## Finding the thickness of a film with (100) faces at which Ga2AsP (P-4m2) reaches a target ionisation energy

At which thickness of a film with (100) faces does the ionisation energy of Ga2AsP (P-4m2) reach 5.027 eV, within 0.005 eV? We answer this with PBEsol+D3 calculations in SIESTA. All calculations start from structures relaxed beforehand with PBEsol. The available runs cover 5.9, 9.8, 13.7 and 17.7 Å, and no other settings.

At 13.7 Å, the first calculation gives 4.938 eV.

Too low so far. Since one run says nothing about the direction, we add a run at 5.9 Å. It gives 5.029 eV.

With 5.029 eV at 5.9 Å, the target of 5.027 eV is met after two runs.